### Finding the biaxial strain in the (0001) plane at which Mg2ZnO3 (P-3m1) reaches a target minimum direct gap

At which biaxial strain in the (0001) plane does the minimum direct gap of Mg2ZnO3 (P-3m1) come to 3.26 eV, within 0.01 eV? This was determined from PBE calculations in PySCF. All calculations were performed on structures relaxed beforehand with PBEsol. Within this study, runs can be made at -2.4, -1.6, -0.8 and 0 % and at no other setting.

Starting from 0 %, we obtain 3.10 eV. -0.8 % was tried next, because the first run, made at the end of the range of settings, gave a value that was too low and left candidates on one side only. It gave 3.16 eV. At -2.4 %, the setting closest to the linear estimate of -2.13 %, the result is 3.26 eV. No further settings were tried, as this value falls within the tolerance. The search thus required three runs.